Target: a transverse strain of -0.300 % for TaVWN3 (Amm2), to within 0.050 %. Variable: strain along [001] under uniaxial stress. Calculations: PET-OMat-S, UPET 0.3.1. Calculations are available only at -2.4, -1.2, +1.2 and +2.4 %.

The first run, at -1.2 %, gives 0.271 %.

The result is too high. The next setting, +2.4 %, was taken on the side indicated by the fact that a crystal that is stretched in one direction usually shrinks across it. It gave -0.521 %.

A straight line through the last two results puts the target near +1.4 %. At +1.2 %, the nearest setting available, the value is -0.266 %.

This meets the target within the tolerance. No further runs were made.